The aim is to find the pressure at which the mean nearest-neighbour distance of K2ReCl2F4 (P4/mmm) reaches 2.4343 Å, within 0.0020 Å. Calculations with SevenNet-l3i5 in SevenNet 0.13.0 are used. Results can be obtained for 0, 1.5, 3 and 4.5 GPa, but not for intermediate or other settings.

A first run at 0 GPa gives 2.4522 Å. Because pressure usually brings the atoms closer together, a value that is too high points to the next setting, 1.5 GPa. It gives 2.4433 Å.

By linear estimate from the last two runs, the target lies at about 3.0 GPa. The run at 3 GPa, the nearest setting available, gives 2.4342 Å. This is within tolerance of the target, 2.4343 Å, and the search ends after three runs.